Finding the strain along [0001] under uniaxial stress that gives InSe (P-6m2) the wanted minimum direct gap

I want to find the strain along [0001] under uniaxial stress at which the minimum direct gap of InSe (P-6m2) reaches 6.95 eV, within 0.01 eV, using Hartree-Fock calculations in VASP. Geometries: relaxed earlier with HSE06+D3, then kept fixed for these calculations. Runs are possible at 0, +0.8, +1.6 and +2.4 % and at no other setting.

First setting tried: 0 %. Result: 6.88 eV. My starting point was already at the end of the range, and the result there was too low. That leaves only one direction to go, so the next run was +1.6 %, which gave 7.00 eV.

The last two runs, joined by a straight line, point to about +0.93 %. The closest I can take is +0.8 %, which gives 6.95 eV. This is within tolerance, so the search ends after three runs.